# Minimum direct gap as a criterion for choosing among crystals of four elements

The aim is to identify, among 9 crystals of four elements, a crystal with a minimum direct gap within 0.10 eV of 3.43 eV. The minimum direct gap is obtained with PBE in VASP for a single candidate at a time.

Listed below is the formation energy of each candidate, as found in earlier calculations.

\begin{tabular}{lrr}
\hline
candidate & structure & formation energy (eV/atom) \\
\hline
Ba2Li2AsP & Pmm2 & -0.919 \\
MgZnSn4O10 & Amm2 & -1.711 \\
Na3ScBr4F2 & I4/mmm & -2.139 \\
Cs2TlBiCl6 & Fm-3m & -1.477 \\
AlGa3As2P2 & P3m1 & -0.402 \\
Na2NbSbO6 & P4/mmm & -2.015 \\
HfIn2GeO7 & Cm & -2.089 \\
BaLaInO4 & I4mm & -2.464 \\
SrBIF4 & F-43m & -2.738 \\
\hline
\end{tabular}

Among crystals of four elements, a higher formation energy has generally gone together with a smaller minimum direct gap in earlier results, and the search makes use of this.

The first candidate is SrBIF4, for which the minimum direct gap comes out as 4.67 eV. The value lies above the target. The search therefore turns to HfIn2GeO7, whose formation energy of −2.089 eV/atom is higher, and obtains 2.41 eV. On a linear estimate from the two most recent results, the target corresponds to a formation energy near −2.382 eV/atom. The closest remaining candidate is BaLaInO4, at −2.464 eV/atom. Its result is 3.38 eV. Since this result is within the tolerance, the crystal in question is the one looked for.